## Identification of a crystal with a specified electron affinity among sheets that contain hafnium

The aim is to identify which of 15 sheets that contain hafnium has an electron affinity of 5.28 eV within 0.03 eV. Candidates are calculated one after another with PBEsol in the unnamed plane-wave code.

The following table lists the mean nearest-neighbour distance of every candidate, as known from earlier calculations.

```
candidate   mean nearest-neighbour distance (Å)
Hf3SeS5                                  2.5378
ZrHf2TiS8                                2.4831
HfTe2I2                                  2.8274
HfSe3                                    2.5453
ZrHfSnSe6                                2.6723
ZrHf2Se6                                 2.6585
ZrHf2S6                                  2.5322
Hf4TeSe3S4                               2.5836
Hf3TiS8                                  2.4793
ZrHf2Se3S3                               2.5695
Hf2TiSnS8                                2.4729
Hf2SeS3                                  2.5468
Hf3TiSe8                                 2.6078
ZrHf2SeS5                                2.5438
ZrHf2Se4S2                               2.5840
```

In earlier results for sheets that contain hafnium, the electron affinity is mostly smaller when the mean nearest-neighbour distance is larger. The selection of candidates is based on this.

As the first candidate, ZrHf2TiS8 is calculated, and its electron affinity comes out as 5.58 eV. The last result exceeds the target. A candidate with a larger mean nearest-neighbour distance is therefore calculated: Hf2SeS3 (2.5468 Å), which yields 5.20 eV. From the last two results, a linear estimate points to a mean nearest-neighbour distance of roughly 2.5334 Å. Among those left, ZrHf2S6 is closest with 2.5322 Å. It returns 5.26 eV. The search ends here, since this crystal reaches the target of 5.28 eV within the tolerance after three runs.